# Tuning the Drude plasma energy of TiCu (P4/nmm) by pressure

Target: a Drude plasma energy of 4.38 eV for TiCu (P4/nmm), to within 0.01 eV. Variable: pressure. Calculations: PBE, VASP 6.6.1. Calculations are available only at 0, 2, 4, 6 and 8 GPa.

Run 1: 0 GPa, result 4.26 eV. Run 1 was placed at a boundary setting and returned a value below the target. All remaining candidates lie on one side of it. The next run, at 4 GPa, returned 4.38 eV. This satisfies the tolerance for the target value 4.38 eV, and the search ends after two runs.